### Identification of a crystal with a specified entropy at 298 K among crystals of space group Imm2

Which of 8 crystals of space group Imm2 has an entropy at 298 K of 26.56 J/(K·mol of atoms), within 0.80 J/(K·mol of atoms)? Candidates were calculated one at a time using PET-OMAD-S in UPET.

Previously calculated mean nearest-neighbour distances of the candidates are listed below.

```
candidate  mean nearest-neighbour distance (Å)
Sc3AlN4                                  2.045
ZnCd2S3                                  2.390
Ga2InAs3                                 2.480
SiGe                                     2.377
AlIn2P3                                  2.425
B3P2N                                    1.714
Ga3Sb2P                                  2.456
Al3Sb2P                                  2.473
```

For crystals of space group Imm2, earlier results indicated that the entropy at 298 K was mostly higher where the mean nearest-neighbour distance was larger. The search made use of this.

ZnCd2S3 was calculated first. Its entropy at 298 K came out at 34.05 J/(K·mol of atoms).

The value was above the target. Sc3AlN4 followed, with a smaller mean nearest-neighbour distance of 2.045 Å, and yielded 15.06 J/(K·mol of atoms).

Too low. The next candidate, SiGe, had a larger mean nearest-neighbour distance (2.377 Å) and gave 27.08 J/(K·mol of atoms).

This crystal satisfied the criterion, and the search was closed.